## A search among films with (100) faces for a target surface energy

Calculations with r2SCAN in GPAW 26.7.0 are used to find, among 10 films with (100) faces, a crystal with a surface energy of 2.71 J/m², within 0.10 J/m². The candidates are treated one at a time.

Previous calculations have established the mean nearest-neighbour distance of each candidate. The table below presents these values.

| candidate | crystal structure | film | mean nearest-neighbour distance (Å) |
|---|---|---|---|
| AlIn2As3(100) | I-4m2 | 10.5 Å | 2.5398 |
| CaPd2As2(100) | I4/mmm | 8.6 Å | 2.5826 |
| HfVSi(100) | P4/nmm | 9.1 Å | 2.5746 |
| InCl(100) | Cmcm | 4.3 Å | 2.8207 |
| RuB2(100) | Pmmn | 5.7 Å | 1.8497 |
| Cd2TeSe(100) | P4/nmm | 8.3 Å | 2.6364 |
| CoP(100) | Pnma | 10.0 Å | 2.1792 |
| Ga2Te5(100) | I4/m | 3.9 Å | 2.6714 |
| LiC(100) | Immm | 5.4 Å | 1.7107 |
| Na2TeO3(100) | Pma2 | 21.2 Å | 2.0225 |

Among films with (100) faces, a larger mean nearest-neighbour distance has generally been found to accompany a lower surface energy in earlier results. The selection of candidates is guided accordingly. Starting with Ga2Te5(100), the calculated surface energy is 0.35 J/m². Since the result falls short of the target, the next candidate is chosen with a smaller mean nearest-neighbour distance. This is RuB2(100), with a mean nearest-neighbour distance of 1.8497 Å, and its calculation yields 2.64 J/m². As this value is within the tolerance of the target, the search is concluded, and this crystal is the one sought.